For Sc2O3 (Pnma), the share of Sc replaced by Y is sought that yields a volume per atom of 11.1 Å³, with a tolerance of 0.1 Å³. Answers are obtained from r2SCAN calculations carried out with the unnamed code. The set of settings at which runs were possible comprises 0, 25, 50, 87.5 and 100 % and no others.

The first run, at 0 %, gives 10.3 Å³. A result that is too low at the outermost setting leaves only one direction open. The subsequent run therefore used 25 %, for which the value was 11.1 Å³. This falls within the tolerance, and the search is accordingly concluded.